Among 10 crystals of two elements, we look for a minimum direct gap of 3.171 eV, within 0.100 eV. The minimum direct gap of each candidate is calculated in turn, with LDA in CP2K 2026.2. Keep in mind that the structures were not relaxed with the same method: the relaxation was done with PBEsol.

Here are the candidates together with their known mean atomic mass.

```
candidate,structure,mean atomic mass (u)
SnF2,P4_12_12,52.2
MoO3,P2_1/c,36.0
TiO2,P4_2/mnm,26.6
CdTe,wurtzite,120.0
Si3N4,P6_3/m,20.0
Ge3N4,P31c,39.1
Ag2S,Cmcm,82.6
V2O5,Pmmn,26.0
Sn3N4,P6_3/m,58.9
Sn3N4,Fd-3m,58.9
```

Earlier results for crystals of two elements suggest a trend: a higher mean atomic mass usually comes with a smaller minimum direct gap. The choice of candidates follows this trend.

The search starts at Sn3N4 (Fd-3m), and the minimum direct gap we obtain is 0.621 eV.

That is too low, so we turn to a crystal with a lower mean atomic mass: Si3N4, with 20.0 u. It gives 4.315 eV.

The linear estimate gives a mean atomic mass of about 32.0 u. The nearest candidate left is MoO3, whose mean atomic mass is 36.0 u, and its result is 1.252 eV.

Fitting a straight line through the last two points, we aim for a mean atomic mass of about 26.0 u. That leads us to V2O5 (26.0 u), which gives 1.885 eV.

After four runs, the search ends without a match. The results so far, together with the rule that guided the search, place the wanted crystal at a mean atomic mass between 20.0 u and 26.0 u, but none of the untried candidates falls in that range. The closest result was that of Si3N4, at 4.315 eV.